**Protocol: selecting one of the crystals that contain potassium by its band gap**

The question is which of 12 crystals that contain potassium has a band gap of 3.12 eV, within 0.10 eV. I calculate the band gap for one candidate at a time with PBEsol in VASP. From earlier calculations I already have the formation energy for every candidate:

```
candidate	formation energy (eV/atom)
CsKS3 (Cmc2_1)	-0.8540
K2AgBiI6 (Fm-3m)	-0.9333
K3TaO8 (I-42m)	-1.5199
KNiS6I (P312)	0.0777
K2Ag8Te3Se3 (Pmm2)	-0.2686
K2TiMoO6 (Amm2)	-2.3879
K6TeC (P-6m2)	0.2975
K2CuSbCl6 (Fm-3m)	-1.2479
RbKTc2O8 (I-4)	-1.8081
K2Mg2SbP (P4mm)	-0.5973
KCdP (P4/nmm)	-0.3542
KIO3 (R3m)	-1.1045
```

I guide the choice by a trend seen in earlier results for crystals that contain potassium: those with a higher formation energy mostly have a smaller band gap.

For the first candidate, K6TeC, the result is 0.00 eV. Too low. The next candidate has a lower formation energy: RbKTc2O8 (-1.8081 eV/atom). The result is 3.50 eV. A straight line through the last two results puts the target at a formation energy of about -1.5795 eV/atom. Among the remaining candidates, K3TaO8 comes nearest (-1.5199 eV/atom). It gives 3.16 eV. This crystal is the one I was looking for, so the search ends here.